## Finding a crystal with a given formation energy among crystals that contain mercury

The target is a formation energy of -1.917 eV/atom with a tolerance of 0.070 eV/atom, among 15 crystals that contain mercury. Calculations use PBEsol in SIESTA, one candidate at a time. Earlier calculations give the volume per atom of each candidate:

| candidate | volume per atom (Å³) |
|---|---|
| Mg2Cd2HgTe5 (R3m) | 33.65 |
| InHgSnO4 (Pmc2_1) | 13.85 |
| Mg2Zn3Cd2HgTe8 (Cm) | 32.11 |
| ZnCdHg2S4 (P-42m) | 23.79 |
| Hg2SnTeSe2 (Imm2) | 25.40 |
| Hg5Te3S2 (I4/mmm) | 24.67 |
| CdHgTeS (Pmm2) | 29.73 |
| CdHg4Te5 (I-4m2) | 35.33 |
| Hg3Te2Se (P-3m1) | 26.09 |
| Mg2HgO3 (I4/mmm) | 11.49 |
| ZnCdHg3Te4Se (Cm) | 32.75 |
| Ba2CoHgO4 (P4/mmm) | 17.04 |
| Cd2HgCl6 (Immm) | 23.27 |
| CdHg4Te4Se (I-4) | 32.60 |
| ZnCdHg4Te6 (C2) | 28.80 |

The choice follows a trend from earlier results for crystals that contain mercury: where the volume per atom is larger, the formation energy is mostly higher as well. The search starts with CdHg4Te4Se, which yields -0.186 eV/atom. The value is too high. Moving to a smaller volume per atom, we take Mg2HgO3, whose volume per atom is 11.49 Å³, and obtain -1.932 eV/atom. The result meets the target, so this crystal ends the search.